### Screening crystals of space group Imm2 for a chosen formation energy

Let us find, among 12 crystals of space group Imm2, one whose formation energy is -2.02 eV/atom within 0.08 eV/atom. We calculate the candidates one by one with AM05 in SIESTA.

For each candidate, the mean nearest-neighbour distance is known from earlier calculations and is shown in the table.

```
candidate   mean nearest-neighbour distance (Å)
ZnCd4Se3S2                               2.4992
TiTaVN3                                  2.0887
Zn3Cd2O5                                 2.0165
TiMo3N2                                  2.0734
Ga2InN3                                  1.9868
Mg2Zn3O5                                 1.9773
TiCr3N2                                  1.9502
Cu2GeSe3                                 2.4076
Cd2SnTeS2                                2.7804
Si3Sn2C                                  2.2203
Al2W2SO7                                 1.8895
SiGe                                     2.4060
```

To choose the next candidate, we use a trend from earlier results for crystals of space group Imm2: where the mean nearest-neighbour distance is larger, the formation energy is mostly higher too.

We start with SiGe, which gives 0.02 eV/atom. Since the result exceeds the target, the next candidate has a smaller mean nearest-neighbour distance. This is Al2W2SO7 (1.8895 Å), which gives -2.02 eV/atom. This crystal meets the target, and we have found it after two runs.